Search among 11 crystals that contain niobium for a formation energy of -0.262 eV/atom, within 0.060 eV/atom. Method: PBEsol in GPAW 26.7.0, one candidate per run.

Mean nearest-neighbour distance from earlier calculations, by candidate:

```
candidate   structure  mean nearest-neighbour distance (Å)
NbCo2Rh        P4/mmm                               2.6011
NbAlSe2O2        Cmmm                               2.1250
NbGe2B            R3m                               2.3729
NbP         rock salt                               2.5104
NbV2C            Cmcm                               2.2334
NbVAs2Cl2        P2/m                               2.4489
Hf2NbO6         P-3m1                               2.1597
TaNbW2           Pmmm                               2.7720
TiNb         I4_1/amd                               2.7998
Nb3Si      Cu3Au type                               2.8458
Nb2Mo2P3C        P3m1                               2.3771
```

The choice relies on earlier results for crystals that contain niobium: where the mean nearest-neighbour distance is larger, the formation energy is mostly higher.

1. The first candidate is Nb2Mo2P3C, with a formation energy of -0.686 eV/atom.
2. Below target. NbP, whose mean nearest-neighbour distance is larger at 2.5104 Å, gives -0.703 eV/atom.
3. The value for NbP departs from the target, against expectation from mean nearest-neighbour distance. Other factors matter. The search continues. To raise the result, we pick NbCo2Rh, whose mean nearest-neighbour distance is larger at 2.6011 Å. The calculation gives -0.306 eV/atom.

With a target of -0.262 eV/atom, this crystal meets the criterion, and no further crystals are needed.